Here we search among 9 crystals of space group Pm for one with a lattice parameter b of 4.236 Å, within 0.010 Å. Each candidate is calculated in turn with PBE+D4 in CP2K 2026.2. Each candidate comes with a known mean atomic mass, as listed below.

```
candidate	mean atomic mass (u)
Al4Sb2AsP	57
Sb4TeSeS2I4	105
RbLaAl2As2	71
Cd3HgTe4	131
Cd3HgSe4	107
Al2GaInN4	37
Cd3HgS4	83
Bi2SbAsTe5Se	133
Al2GaInSb4	91
```

Earlier results for crystals of space group Pm show that those with a higher mean atomic mass mostly have a larger lattice parameter b, and we use this to guide the choice. Starting with Sb4TeSeS2I4, we get 4.143 Å. The value is too low. Cd3HgTe4 has a higher mean atomic mass, namely 131 u, so it comes next, giving 4.637 Å. Going by a linear estimate through the last two results, the target lies at a mean atomic mass near 110 u. Among the remaining crystals, Cd3HgSe4 is closest with 107 u, and it gives 4.360 Å. The results so far and the rule that guided the search indicate that the crystal we are after should have a mean atomic mass between 105 u and 107 u. None of the untried candidates falls in that range, so the search ends here without a match. The closest result was that of Sb4TeSeS2I4, at 4.143 Å.